**Finding the pressure at which AlRh (CsCl type) reaches a set entropy at 298 K**

Problem: at which pressure does the entropy at 298 K of AlRh (CsCl type) reach 24.0 J/(K·mol of atoms), within 0.1 J/(K·mol of atoms)? Calculations with PBEsol in Quantum ESPRESSO answer this. Only the following settings are available: 0, 1.5, 3 and 6 GPa.

At 0 GPa, the first run gives 25.1 J/(K·mol of atoms).

Result of the first run: too high, at an extreme setting. That leaves the settings on one side only. Next: 3 GPa, which gives 24.5 J/(K·mol of atoms).

From the last two runs, a linear estimate gives about 5.5 GPa. Of the settings available, 6 GPa is nearest: 24.0 J/(K·mol of atoms).

Here the result meets the target of 24.0 J/(K·mol of atoms) within the tolerance, and the search is finished.